Which of 17 crystals that contain gallium has an effective hole mass of 2.286 mₑ, within 0.080 mₑ? The effective hole mass is calculated for one candidate at a time. The calculations use PBEsol in VASP. For each candidate, the minimum direct gap has already been calculated. The values are collected below.

<table>
<tr><th>candidate</th><th>structure</th><th>minimum direct gap (eV)</th></tr>
<tr><td>Sc7GaN8</td><td>Pmm2</td><td>2.31</td></tr>
<tr><td>AlGaIn2Se6</td><td>P1</td><td>0.77</td></tr>
<tr><td>Ca2GaCuTe4</td><td>I-42m</td><td>0.83</td></tr>
<tr><td>Sc7GaN8</td><td>P-6m2</td><td>1.40</td></tr>
<tr><td>YGaO3</td><td>R3c</td><td>3.92</td></tr>
<tr><td>Ga4InBN6</td><td>Cm</td><td>1.40</td></tr>
<tr><td>NbGaO4</td><td>Cmmm</td><td>1.57</td></tr>
<tr><td>AlGaAsP</td><td>I2_12_12_1</td><td>1.41</td></tr>
<tr><td>Ga4AsP3</td><td>Amm2</td><td>1.25</td></tr>
<tr><td>Al3GaP4</td><td>Amm2</td><td>1.46</td></tr>
<tr><td>Al2Ga2InP5</td><td>Imm2</td><td>1.32</td></tr>
<tr><td>Al2Ga2SbAs3</td><td>Fmm2</td><td>0.65</td></tr>
<tr><td>Ga2CuPS2</td><td>I-4m2</td><td>0.44</td></tr>
<tr><td>Al3GaSbAs3</td><td>R3m</td><td>0.15</td></tr>
<tr><td>Al4GaAs3P2</td><td>I-4m2</td><td>1.43</td></tr>
<tr><td>YGa3In2N6</td><td>P3m1</td><td>0.56</td></tr>
<tr><td>AlGa5As3P3</td><td>Cm</td><td>1.04</td></tr>
</table>

The choice is guided by earlier results. In crystals that contain gallium, the minimum direct gap and the effective hole mass mostly rise together. A larger minimum direct gap points to a larger effective hole mass. First comes NbGaO4. Its result is 1.750 mₑ. Too low. The next candidate needs a larger minimum direct gap. That is Sc7GaN8 (Pmm2), at 2.31 eV. Its result is 2.275 mₑ. The value lies within the tolerance. The crystal we wanted has been found.